Using SIESTA 5.4.2 with BLYP, I looked for the thickness of a film with (11-20) faces at which the work function of HfMoN2 (P-6m2) came to 3.315 eV, allowing a deviation of 0.001 eV. Before these runs, the structures had already been relaxed with PBEsol. The set of settings open to calculation was 4.5, 6, 7.4 and 8.9 Å, and nothing else.

The starting point was 8.9 Å, and the run there gave 3.325 eV.

The result from the first run, made at an end setting, was too high. Because no setting existed past that end, the search could only continue in one direction, and 7.4 Å gave 3.317 eV.

Right direction, not far enough. The next run, further along at 6 Å, gave 3.315 eV.

That was within the tolerance of the target, so the search stopped there.